### Searching among crystals of space group Pmm2 that contain oxygen for a target volume per atom

To find the crystal among 13 crystals of space group Pmm2 that contain oxygen whose volume per atom is 13.7 Å³, within 0.2 Å³, the candidates were calculated one by one with LAMMPS 22 Jul 2025 at the rigid-ion Morse level.

The following table gives the mean atomic mass of each candidate, which was known before the search.

```
candidate      mean atomic mass (u)
Si3GeSn4O16                      37
SrCaZrTiO6                       36
SiGe3O8                          31
Si3GeO8                          24
Ca2ZrSnO6                        39
BaCaZr2O6                        46
TiSi2Ge4SnO16                    32
LiZr2AlO6                        31
Si3SnO8                          28
SiGe2SnO8                        35
Ca3ZnO4                          31
Ba3MgSn4O12                      55
GeSn3O8                          46
```

For crystals of space group Pmm2 that contain oxygen, earlier results indicate that a higher mean atomic mass usually goes together with a larger volume per atom. This helped in deciding which candidate to try.

Starting with GeSn3O8, the volume per atom comes out as 11.3 Å³. The result is too low, which points to a higher mean atomic mass. The next candidate is therefore Ba3MgSn4O12, with a mean atomic mass of 55 u, and it gives 13.8 Å³. That is within the tolerance, which identifies this crystal as the one being searched for.